This section reports on a search for the strain along [001] under uniaxial stress at which HfGe2SnO8 (I-4) attains a uniaxial stress of 3.4 GPa, with a tolerance of 0.4 GPa. All runs use PBEsol in VASP. Runs are possible at -1.6, -0.8, +0.8 and +1.6 % and at no other settings.

The initial run was made at −1.6 % and produced −3.9 GPa. Because more stretching needs more tensile stress, a value that is too low indicates which side of the range to pursue. The run at +0.8 % was chosen on that basis and yields 1.7 GPa.

On a straight-line estimate through the last two results, the target lies at about +1.53 %. The next run was therefore made at +1.6 %, the nearest possible setting, and gave 3.3 GPa. The tolerance is met, and the search is accordingly closed.